**Finding the wanted degree of spin polarisation near the Fermi level among crystals that contain nitrogen**

Among 9 crystals that contain nitrogen, I look for one with a degree of spin polarisation near the Fermi level of 55.7 %, within 2.0 %, calculating one candidate at a time with optB88-vdW in VASP. Before these calculations, PBEsol serves to relax the crystal structures.

The table below lists the mean atomic mass of each candidate, which is already known.

\begin{tabular}{lrr}
\hline
candidate & structure & mean atomic mass (u) \\
\hline
Mn3Co3Ni2N2 & P-4m2 & 49 \\
VAlN2 & P-4m2 & 26 \\
VNF & Cmmm & 28 \\
Mn3AlN & Pm-3m & 41 \\
Mn3Co3Ni2N2 & Pmmm & 49 \\
NbCrCN & R3m & 43 \\
Fe2N & P-31m & 42 \\
Mn2Fe2N & Cmmm & 47 \\
AlRuN2 & P-4m2 & 39 \\
\hline
\end{tabular}

For crystals that contain nitrogen, earlier results show the degree of spin polarisation near the Fermi level mostly falling as the mean atomic mass rises. I use this to pick the next candidate. Mn2Fe2N goes first, at 10.8 %. The value is too low. Next is VNF, with a lower mean atomic mass of 28 u, and it gives 55.7 %. That is within the tolerance, so this is the crystal the search was for.